Identification of a crystal with a given estimated Vickers hardness among crystals that contain phosphorus

The aim is to identify, among 13 crystals that contain phosphorus, a crystal with an estimated Vickers hardness within 0.2 GPa of 5.7 GPa. The estimated Vickers hardness is obtained with r2SCAN+D3(BJ) in VASP for a single candidate at a time. Earlier calculations provide the mean nearest-neighbour distance for every candidate. These values are given in the following table.

| candidate | structure | mean nearest-neighbour distance (Å) |
|---|---|---|
| Al4Ga2Sb3P3 | Pm | 2.45 |
| Ga3As2P | Imm2 | 2.38 |
| BP | zinc blende | 1.95 |
| InP | zinc blende | 2.54 |
| In3As2P | Imm2 | 2.58 |
| AlP | Pa-3 | 2.31 |
| In3SbAsP | Imm2 | 2.64 |
| Ga2AsP | P-4m2 | 2.38 |
| Al3Sb2P | Imm2 | 2.47 |
| Ga3SbAsP | Imm2 | 2.45 |
| AlGaIn2P4 | P3m1 | 2.42 |
| AlP | zinc blende | 2.36 |
| Al4As3P | P-43m | 2.40 |

The selection is guided by a trend found earlier for crystals that contain phosphorus: those with a larger mean nearest-neighbour distance tend to have a lower estimated Vickers hardness.

For AlGaIn2P4, the first candidate, the calculation yields 6.3 GPa.

Being too high, this result points to a crystal with a larger mean nearest-neighbour distance. The choice falls on Al4Ga2Sb3P3 (2.45 Å), which yields 6.2 GPa.

The value lies above the target. The search therefore turns to Al3Sb2P, whose mean nearest-neighbour distance of 2.47 Å is larger, and obtains 5.7 GPa.

This value agrees with the target of 5.7 GPa within the tolerance, so this crystal is the one sought.